**Screening crystals with the cubic perovskite structure by their refractive index**

Which of 13 crystals with the cubic perovskite structure has a refractive index of 1.402, within 0.040? To find out, we calculate the refractive index with r2SCAN in the unnamed plane-wave code, one candidate at a time.

The following table gives, for each candidate, the minimum direct gap found in earlier calculations.

\begin{tabular}{lr}
\hline
candidate & minimum direct gap (eV) \\
\hline
KTaO3 & 3.265 \\
RbMgF3 & 8.477 \\
SrTiO3 & 2.628 \\
BaSnO3 & 2.041 \\
BaTiO3 & 2.280 \\
CaTiO3 & 2.794 \\
CsMgF3 & 7.994 \\
CsZnF3 & 5.324 \\
KMgF3 & 8.613 \\
NaMgF3 & 7.517 \\
SnPbO3 & 3.330 \\
PbTiO3 & 1.924 \\
BaZrO3 & 3.959 \\
\hline
\end{tabular}

To choose among the candidates, we relied on a trend seen in earlier results for crystals with the cubic perovskite structure: a larger minimum direct gap mostly goes with a lower refractive index.

First we calculate CaTiO3, which gives 2.362. We need to bring the value down, so the next crystal should have a larger minimum direct gap. We pick CsMgF3 (7.994 eV) and get 1.541. That lies above the target, so we move to KMgF3, which has a larger minimum direct gap of 8.613 eV. The calculation gives 1.423. With this result the crystal meets the requirement, and the search stops.